The task is to find a crystal among 10 crystals of space group P6_3mc that contain sulfur whose band gap is 2.01 eV. A deviation of 0.06 eV is allowed. We calculate one candidate after another with PBE in GPAW 26.7.0.

Earlier calculations give the volume per atom of every candidate. These values are listed below.

```
candidate  volume per atom (Å³)
HgS                        27.1
PbS                        28.2
Zn2SeS                     21.8
Zn3Se2S                    22.4
ZnS                        20.2
Hg2SeS                     28.9
ZnHgS2                     23.4
MnZn4S5                    20.5
ZnPbSeS                    26.5
Zn2TeS                     24.6
```

Among crystals of space group P6_3mc that contain sulfur, a larger volume per atom mostly goes with a smaller band gap. This is known from earlier results. It guides the choice of candidates.

Zn3Se2S is calculated first. Its band gap is 1.32 eV. The last result is too low. We therefore try ZnS, whose volume per atom of 20.2 Å³ is smaller. This gives 2.04 eV. This crystal meets the tolerance. The search ends after two runs.